We look for the share of S replaced by Se at which Zn7HgS8 (Pm) has a lattice parameter a of 6.94 Å. A deviation of up to 0.02 Å is accepted. Each run is a PBE calculation with VASP. Runs are only possible at 0, 12.5, 50, 87.5 and 100 %.

The search begins at 0 %, with a result of 6.75 Å.

Run one sat at the edge of the available settings. The value it gave was too low. So the search can only move one way from here. Next up is 12.5 %, which gives 6.80 Å.

A linear estimate from the last two points puts the target near 48 %. We run 50 %, the closest setting. It gives 6.93 Å.

That is close enough to 6.94 Å. We stop after three runs.